### Finding the biaxial strain in the (001) plane that gives TiPtSi2 (Pmn2_1) the wanted density

We want the biaxial strain in the (001) plane at which TiPtSi2 (Pmn2_1) has a density of 8.449 g/cm³, within 0.010 g/cm³. The calculations for this are done with SevenNet-l3i5 in SevenNet. Only the settings -1.5, -0.75, 0, +0.75 and +1.5 % can be used for the runs, so we have to pick from this list.

For a start, we try 0 %, which gives 8.384 g/cm³. The value so far is too low. Since stretching a crystal usually lowers its density, the next run uses -0.75 %, and it gives 8.444 g/cm³. We have hit the target of 8.449 g/cm³ closely enough, so no more runs are needed. In total the search took two runs.